## Search among crystals of three elements for a target bulk modulus

The aim was to find which of 10 crystals of three elements had a bulk modulus of 62.9 GPa, within 8.0 GPa. The bulk modulus was calculated for one candidate at a time with PET-MAD-S 1.6 in UPET. The mean nearest-neighbour distance of each candidate was known from earlier calculations and is listed below.

<table>
<tr><th>candidate</th><th>structure</th><th>mean nearest-neighbour distance (Å)</th></tr>
<tr><td>Sn3TeSe2</td><td>C2/c</td><td>2.99</td></tr>
<tr><td>HfTiC2</td><td>P4/mmm</td><td>2.25</td></tr>
<tr><td>Ga2InN3</td><td>P3m1</td><td>1.97</td></tr>
<tr><td>RuWGe2</td><td>Heusler</td><td>2.65</td></tr>
<tr><td>KAgI2</td><td>P-3m1</td><td>3.20</td></tr>
<tr><td>HfNbN2</td><td>Ama2</td><td>2.23</td></tr>
<tr><td>Ca2ZnAg</td><td>Amm2</td><td>2.93</td></tr>
<tr><td>ScAlN2</td><td>P-4m2</td><td>1.97</td></tr>
<tr><td>BaZn2Si2</td><td>Imm2</td><td>2.73</td></tr>
<tr><td>Hf5CN4</td><td>C2/m</td><td>2.25</td></tr>
</table>

Earlier results for crystals of three elements showed that those with a larger mean nearest-neighbour distance mostly had a lower bulk modulus. This guided the choice of candidates.

The search began with Hf5CN4, whose bulk modulus came out as 224.1 GPa.

The result was above the target, and the next candidate was chosen with a larger mean nearest-neighbour distance. This was Sn3TeSe2 (2.99 Å), which gave 41.7 GPa.

A linear estimate from the last two results placed the target near a mean nearest-neighbour distance of 2.90 Å. The closest remaining candidate was Ca2ZnAg, at 2.93 Å, which gave 35.6 GPa.

For Ca2ZnAg, the value moved the wrong way despite the rule of thumb, which showed that the mean nearest-neighbour distance was not the only factor. The search was continued. Being too low, this pointed to a crystal with a smaller mean nearest-neighbour distance. The choice was BaZn2Si2, with 2.73 Å, and it gave 59.1 GPa.

This crystal met the target of 62.9 GPa and was therefore the one sought.